Which of 15 crystals that contain yttrium has an effective electron mass of 0.48 mₑ within 0.05 mₑ? The effective electron mass is calculated with PBE in GPAW 26.7.0, one candidate at a time. All crystal structures were relaxed beforehand with PBEsol. The table lists the band gap of each candidate from previous calculations.

| candidate | structure | band gap (eV) |
|---|---|---|
| YAlGa2P4 | Pm | 0.9 |
| YGa2InO6 | R3 | 2.6 |
| LaYAl2O6 | R32 | 4.6 |
| YGaN2 | P-4m2 | 0.4 |
| YTaGe2O6 | Fm-3m | 1.3 |
| LaYH6O6 | P-6 | 3.9 |
| YScH6O6 | P-6 | 4.3 |
| LuYH6O6 | P-6 | 3.9 |
| Y2Ga3InN6 | P31m | 1.0 |
| Y2TaNbO8 | P1 | 2.8 |
| Y2Sc6AlGaN10 | P1 | 0.4 |
| YAlIn2N4 | Pm | 0.8 |
| KYCd2Cl8 | Cm | 3.2 |
| CaY2Se4 | spinel | 2.1 |
| Y3CuTeSeS3 | P-6 | 1.7 |

Earlier results for crystals that contain yttrium show that those with a larger band gap mostly have a larger effective electron mass, which guides the choice. The search begins with KYCd2Cl8, with an effective electron mass of 0.54 mₑ. This is too high, so a crystal with a smaller band gap follows: Y2TaNbO8 (2.8 eV), which gives 1.49 mₑ. The result for Y2TaNbO8 moved away from the target, against the rule of thumb, so the band gap is not all that counts. The search continues. Since the result is too high, we turn to a smaller band gap and take YGaN2 (0.4 eV). It gives 0.22 mₑ. The straight line through the last two results reaches the target near a band gap of 0.9 eV. The nearest candidate left is YAlGa2P4 (0.9 eV), with 0.12 mₑ. YAlGa2P4 moved away from the target despite the rule of thumb, showing that the band gap does not decide alone. The search continues. Being too low, the result calls for a larger band gap. CaY2Se4, with 2.1 eV, gives 0.48 mₑ. It is thus the crystal sought, identified after five runs.